## Selecting from crystals that contain zirconium by band gap

Sought: a crystal among 12 crystals that contain zirconium with a band gap of 2.767 eV, to within 0.200 eV. Calculations use r2SCAN in GPAW, one candidate after another. The table lists the formation energy for each candidate, taken from earlier calculations.

\begin{tabular}{lrr}
\hline
candidate & structure & formation energy (eV/atom) \\
\hline
BaNaZrBiO6 & P4/nmm & -2.4129 \\
ZrTaNbSi6 & P2 & -0.4993 \\
Zr6NiGe2 & P-62m & -0.6156 \\
ZrHf7Si8 & Pmmm & -0.4626 \\
KSrZrNbO6 & F-43m & -3.2024 \\
ZrHfPd6 & P4/mmm & -0.8509 \\
ZrCoAs & half-Heusler & -0.9164 \\
BaZrS3 & Pnma & -2.1620 \\
ZrV2 & cubic Laves & 0.0689 \\
Sr2ZrTiO6 & P4mm & -3.4912 \\
BaSr3Zr2O8 & Amm2 & -3.3749 \\
Zr3HfO8 & Amm2 & -3.7449 \\
\hline
\end{tabular}

Among crystals that contain zirconium, a higher formation energy mostly goes with a smaller band gap, according to earlier results. The choice of candidate follows this.

Calculated first, ZrTaNbSi6 gives a band gap of 0.000 eV.

Since the value is too low, KSrZrNbO6 follows, with its lower formation energy of -3.2024 eV/atom. The result is 2.847 eV.

This crystal is the one that was looked for, so the search ends here.